# The maximum zone-centre phonon frequency without LO shift of crystals of space group P4/mmm that contain iodine and a search for a chosen value

Suppose we want a crystal with a maximum zone-centre phonon frequency without LO shift of 206 cm⁻¹, give or take 5 cm⁻¹, among 9 crystals of space group P4/mmm that contain iodine. We calculate the maximum zone-centre phonon frequency without LO shift of the candidates one by one with PET-MAD-S 1.6, using UPET.

Here are the candidates with their mean atomic mass, which is known in advance.

```
candidate  mean atomic mass (u)
ScP2S4I                    45.3
Cs2LiGaI6                 110.4
Rb5ICl4                    69.6
ScAs2S4I                   56.2
Cs2LiInI6                 114.9
ScBi2S4I                   89.8
SrCaPI                     71.4
ScSb2S4I                   68.0
Cd2SbI                    118.4
```

Our choice was guided by earlier results for crystals of space group P4/mmm that contain iodine, which show that those with a higher mean atomic mass mostly have a lower maximum zone-centre phonon frequency without LO shift.

We start with Cd2SbI. Its maximum zone-centre phonon frequency without LO shift is 133 cm⁻¹. This is too low, so we next take a crystal with a lower mean atomic mass: ScBi2S4I, whose mean atomic mass is 89.8 u. It gives 280 cm⁻¹. From a linear estimate based on the last two results, a mean atomic mass of about 104.2 u should reach the target. The best match left is Cs2LiGaI6, at 110.4 u, which gives 209 cm⁻¹. This is the crystal we were looking for, so the search ends here after three runs.